## Choice of strain along [1-100] under uniaxial stress for a target band gap of Ga3InSe3S (P3m1)

Runs with r2SCAN+rVV10 in the unnamed code determine at which strain along [1-100] under uniaxial stress the band gap of Ga3InSe3S (P3m1) comes to 0.730 eV, within 0.020 eV. Calculations are available only at 0, +1.5, +3 and +4.5 %.

The first run, at 0 %, gives 1.077 eV. With the value of the first run too high at the extreme setting, the search can proceed in one direction only. It continues with +3 %, giving 0.838 eV.

A straight line through the two latest results meets the target near +4.4 %, so +4.5 % is run next. It gives 0.718 eV. This is within tolerance of the target, 0.730 eV, and the search ends after three runs.